# Target mean nearest-neighbour distance for Zn4SeS3 (Amm2): scan of share of S replaced by Te

Sought: the share of S replaced by Te at which Zn4SeS3 (Amm2) has a mean nearest-neighbour distance of 2.38 Å, within 0.01 Å. Calculations with PBEsol in VASP 6.6.1. Only the settings 0, 33.3, 66.7 and 100 % are available for runs.

The first run, at 0 %, gives 2.33 Å. Since the first run, at an extreme setting, fell short, the remaining candidates all lie on one side. 33.3 % gives 2.37 Å. The search is complete after two runs, as this result lies within tolerance.